# Films that contain zinc: search for a crystal with the required ionisation energy

The task was to find which of 12 films that contain zinc has an ionisation energy of 7.03 eV, within 0.08 eV. The ionisation energy was calculated for one candidate at a time with HSE06 in VASP 6.6.1. The geometries used were taken from prior relaxations with PBEsol.

The table below records the band gap of each candidate, as obtained in earlier calculations.

| candidate | crystal structure | film | band gap (eV) |
|---|---|---|---|
| ZnS(11-20) | wurtzite | 3.8 Å | 4.3 |
| Zn3TeS2(10-10) | – | 10 Å, Te at the surface | 1.8 |
| ZnCd2SeS2(100) | Imm2 | 4.1 Å | 3.2 |
| Zn3W3Se4O8(001) | – | 7 Å, Se at the surface | 0.7 |
| Ca2ZnN2(110) | I4/mmm | 10.0 Å | 1.9 |
| ZnSiCS(11-20) | R3m | 9.9 Å | 1.9 |
| MgZn2Te3(100) | – | 11 Å, Te at the surface | 2.8 |
| Mg5ZnO6(010) | Cmmm | 12.7 Å | 4.0 |
| ZnBe3Se2S2(11-20) | R3m | 9.0 Å | 3.0 |
| Zn2TeS(11-20) | P3m1 | 6.1 Å | 3.0 |
| MgZn2CdS4(11-20) | P3m1 | 9.8 Å | 3.6 |
| Mg5Zn10Te9Se6(100) | – | 11 Å, Se at the surface | 2.5 |

The candidates were ordered using a trend found in earlier results for films that contain zinc: those with a larger band gap mostly had a higher ionisation energy. The initial candidate, ZnBe3Se2S2(11-20), yielded an ionisation energy of 6.37 eV. To bring the value up, a larger band gap was needed. MgZn2CdS4(11-20), at 3.6 eV, was calculated and returned 6.85 eV. A straight line through the last two results put the target at a band gap of about 3.8 eV. Of the remaining candidates, Mg5ZnO6(010) came nearest (4.0 eV) and gave 5.53 eV. Mg5ZnO6(010) did not follow the rule of thumb: its result moved away from the target. The band gap alone was therefore not decisive, and further candidates were calculated. With the result too low, the search moved to a larger band gap: ZnS(11-20) (4.3 eV), which gave 7.00 eV. The result met the target of 7.03 eV within the tolerance, so this was the crystal being sought.